## Crystals that contain tantalum: selection by density of states near the Fermi level

The aim is to find which of 9 crystals that contain tantalum has a density of states near the Fermi level of 0.686 states/eV per atom, within 0.020 states/eV per atom. The density of states near the Fermi level is calculated with HSE06 in the unnamed code, one candidate at a time. Earlier calculations give the mean nearest-neighbour distance of each candidate, as listed in the following table.

| candidate | structure | mean nearest-neighbour distance (Å) |
|---|---|---|
| TaVSi2As2 | P4mm | 2.55 |
| TiTaCN | R3m | 2.15 |
| TaPd | CsCl type | 2.78 |
| Ta2C | Pnnm | 2.15 |
| Ta2C | R-3m | 2.17 |
| HfTaMo4 | Cmmm | 2.73 |
| TaCu2 | P6/mmm | 2.51 |
| Ti2TaSi4Ge2 | C222 | 2.56 |
| Ta6Si2Ge | P-62m | 2.63 |

Among crystals that contain tantalum, a larger mean nearest-neighbour distance has mostly gone with a higher density of states near the Fermi level in earlier results, and the search makes use of this.

For the first candidate, TiTaCN, the calculated density of states near the Fermi level is 0.277 states/eV per atom.

The value falls short of the target. The next choice is TaCu2, which has a larger mean nearest-neighbour distance of 2.51 Å, and the calculation gives 0.215 states/eV per atom.

Here the rule of thumb fails: TaCu2 moves the result away from the target. The mean nearest-neighbour distance alone cannot predict the outcome, so the search proceeds. Since the result is below the target, a crystal with a larger mean nearest-neighbour distance is chosen next. This is TaPd, whose mean nearest-neighbour distance is 2.78 Å, and its result is 1.127 states/eV per atom.

From the last two results, a linear estimate puts the target at a mean nearest-neighbour distance of about 2.65 Å. The best match among the remaining candidates is Ta6Si2Ge, with 2.63 Å. It gives 0.693 states/eV per atom.

That result is within the tolerance, so this is the crystal that was sought.